## Finding the share of Y replaced by Sc that gives YB2 (P6/mmm) the wanted volume per atom

This search looks for the share of Y replaced by Sc that gives YB2 (P6/mmm) a volume per atom of 12.153 Å³, within 0.100 Å³. All runs use r2SCAN in VASP. The available settings are 0, 25, 50, 75 and 100 %, and no others can be run.

Starting at 100 %, we get 10.099 Å³. The first run already used the setting at one end of the range, and the result came out too low. That leaves only the settings on one side, so the next run uses 50 %, which gives 11.158 Å³. A linear estimate based on the last two runs lands at about 3 %. The run at the nearest setting, 0 %, gives 12.143 Å³. This is close enough to the target of 12.153 Å³, which ends the search after three runs.